The task is to find, among 12 films that contain niobium, one with a density of states near the Fermi level of 0.38 states/eV per atom to within 0.02 states/eV per atom. I run PBEsol in the unnamed code for one candidate after another.

The mean nearest-neighbour distance of each candidate is known from earlier calculations and is listed below.

```
candidate         crystal structure    film  mean nearest-neighbour distance (Å)
NbS(10-10)                NiAs type  11.3 Å                                 2.43
NbAlMo(11-20)                  P3m1  11.3 Å                                 2.65
NbCd3(111)               Cu3Au type  12.2 Å                                 2.94
HfTa2NbC4(010)                 C2/m   6.3 Å                                 2.12
Ta2NbN3(10-10)                P-62c  13.5 Å                                 2.04
ZrTaNb2N4(11-20)               P3m1   7.5 Å                                 2.10
ZrTiNbN3(11-20)                P3m1   7.7 Å                                 2.06
NbC(110)                zinc blende   5.1 Å                                 2.03
TaNbC(11-20)                   P3m1   7.8 Å                                 2.11
NbAl3(100)                   I4/mmm   3.8 Å                                 2.64
Nb2VWO8(010)                   Cmm2   3.4 Å                                 1.94
Nb2Al3Cu(10-10)            P6_3/mmc  13.3 Å                                 2.59
```

Earlier results for films that contain niobium show that those with a larger mean nearest-neighbour distance mostly have a higher density of states near the Fermi level. I use this to choose the next candidate.

First I calculate Nb2Al3Cu(10-10) and get 0.52 states/eV per atom. Too high, so I move to a smaller mean nearest-neighbour distance and pick NbS(10-10) (2.43 Å). The result is 0.64 states/eV per atom. With NbS(10-10) the result went the wrong way, which shows that the mean nearest-neighbour distance is not the only factor. I carry on. To bring the value down, I pick Ta2NbN3(10-10), with a smaller mean nearest-neighbour distance (2.04 Å), and get 0.38 states/eV per atom. That matches the target of 0.38 states/eV per atom within the tolerance, and I stop after three runs.